To find the biaxial strain in the (001) plane that gives La2ScAlO6 (I4/m) a density of 5.824 g/cm³ within 0.010 g/cm³, I ran MACE-MPA-0 calculations in MACE. Runs are possible only at 0, +1, +2 and +3 %.

Starting at 0 % gives 6.059 g/cm³.

The value so far is too high. Since stretching a crystal usually lowers its density, the next run was +1 %, which gave 5.979 g/cm³.

A linear estimate through the last two runs gives about +2.9 %. +3 % is the nearest setting there, with 5.821 g/cm³.

This lies within the tolerance of the target, which ends the search.